# Searching crystals of space group R-3m for a target shear modulus

Which of 11 crystals of space group R-3m has a shear modulus of 32 GPa, within 8 GPa? The shear modulus is calculated for one candidate at a time with PBE in the unnamed plane-wave code.

Earlier calculations provide the mean nearest-neighbour distance of every candidate. The table shows them.

| candidate | mean nearest-neighbour distance (Å) |
|---|---|
| Li4GaBSb2 | 2.7067 |
| GaAlN2 | 2.0707 |
| InPb | 3.4726 |
| MgGa2As2 | 2.5813 |
| Pb2SeS | 3.0374 |
| MgIn2As2 | 2.7589 |
| MgZnO2 | 2.1354 |
| InAg3O2 | 2.1389 |
| Si3Ge3N8 | 1.8496 |
| TaV2B6 | 1.9425 |
| MgTl2As2 | 2.8526 |

The candidates are crystals of space group R-3m. In earlier results for such crystals, a larger mean nearest-neighbour distance mostly went with a lower shear modulus. This rule guides the search. GaAlN2 goes first and gives 165 GPa. The value is too high. So the next pick is MgTl2As2, whose mean nearest-neighbour distance is larger, at 2.8526 Å. It gives 10 GPa. A straight line through the last two results reaches the target at a mean nearest-neighbour distance near 2.7416 Å. The closest candidate still left is MgIn2As2 (2.7589 Å), which gives 23 GPa. This is below the target. A candidate with a smaller mean nearest-neighbour distance is needed, and Li4GaBSb2 (2.7067 Å) is chosen. It gives 23 GPa. The result lies below the target. Next is MgGa2As2, with a smaller mean nearest-neighbour distance of 2.5813 Å. It gives 32 GPa. This is the crystal that was sought. The search ends.